## Screening films that contain oxygen by ionisation energy

Among 11 films that contain oxygen, I looked for one with an ionisation energy of 1.962 eV, within 0.100 eV. I calculated the ionisation energy with r2SCAN+D4 in the unnamed plane-wave code, one candidate at a time. Each candidate's mean nearest-neighbour distance is known from earlier calculations and is given in the following table.

| candidate | crystal structure | film | mean nearest-neighbour distance (Å) |
|---|---|---|---|
| In2O3(0001) | R-3c | 4.8 Å | 2.02 |
| Mg3ZnO4(110) | P4/mmm | 6.3 Å | 2.09 |
| MgZn4O5(100) | C2/m | 13.0 Å | 2.00 |
| LaCuO2(10-10) | R-3m | 6.7 Å | 1.88 |
| Li3Al2GaO6(010) | C2/m | 8.5 Å | 1.88 |
| GaCuO2(11-20) | R-3m | 8.9 Å | 1.86 |
| ZnCdO2(110) | P4/mmm | 4.5 Å | 2.13 |
| KAg2AsO4(100) | I-42m | 14.7 Å | 1.97 |
| Sr3SiO(001) | Pnma | 7.0 Å | 2.59 |
| Th2CeO6(001) | Immm | 11.7 Å | 2.31 |
| ThSiO4(110) | I4_1/amd | 10.1 Å | 1.75 |

I chose candidates using a trend from earlier results for films that contain oxygen. Within this group, a larger mean nearest-neighbour distance is mostly accompanied by a lower ionisation energy.

First I calculated LaCuO2(10-10) and got 3.837 eV.

The value lies above the target, so I went on to ZnCdO2(110), whose mean nearest-neighbour distance is larger (2.13 Å). It gave 4.716 eV.

ZnCdO2(110) did not follow the rule of thumb: its result moved away from the target. So the mean nearest-neighbour distance is only part of the picture, and the search continued. Since the result was too high, the next candidate needed a larger mean nearest-neighbour distance. I chose Sr3SiO(001), with 2.59 Å, and got 1.991 eV.

That matches the target of 1.962 eV within the tolerance, which makes this crystal the one sought. The search took three runs.